### Pressure as a means of setting the minimum optical phonon frequency of ZrSiO4 (Cmmm)

Using GPAW and PBEsol, a series of runs was performed on ZrSiO4 (Cmmm) to locate the pressure at which its minimum optical phonon frequency equals 123.1 cm⁻¹ within 3.0 cm⁻¹. Only the following settings can be computed: 0, 3, 6 and 12 GPa.

At 0 GPa, the initial calculation yields 133.9 cm⁻¹. With the first run at the outermost setting and its value too high, only settings on the opposite side are left to consider. The next run, at 3 GPa, gives 122.8 cm⁻¹. This result is close enough to the target, within the stated tolerance, and the search ends at this point. If the results are interpolated, the exact value of 123.1 cm⁻¹ is expected at about 2.92 GPa.